Using PBE0-1/3 in VASP, we calculate the band gap of 8 crystals that contain gallium one by one until a value of 3.14 eV, within 0.04 eV, is found. The crystal structures had been relaxed with r2SCAN before these calculations. As a guide, the known values of the mean atomic mass are listed below for each candidate.

```
candidate            mean atomic mass (u)
Ga2InSb2As (I-4m2)                     95
GaAgHg2Se4 (I-42m)                    112
GaAgHg2SeS3 (Cm)                       94
GaAgHg2S4 (I-42m)                      88
Ga2InAsP2 (I-4m2)                      65
Ga7As3P4 (R3m)                         60
GaAgHg2Se3S (Cm)                      106
GaAgHg2Se2S2 (Fmm2)                   100
```

Earlier results for crystals that contain gallium show a tendency for the band gap to be smaller when the mean atomic mass is higher. This is used to guide the selection.

The first candidate is GaAgHg2Se2S2, with a band gap of 2.03 eV.

This is too low, so a crystal with a lower mean atomic mass comes next: Ga2InAsP2, whose mean atomic mass is 65 u. It gives 2.72 eV.

Since the result is too low, the next candidate should have a lower mean atomic mass. We choose Ga7As3P4, with 60 u, and obtain 3.12 eV.

No further crystals need to be examined, since this one meets the target within the tolerance.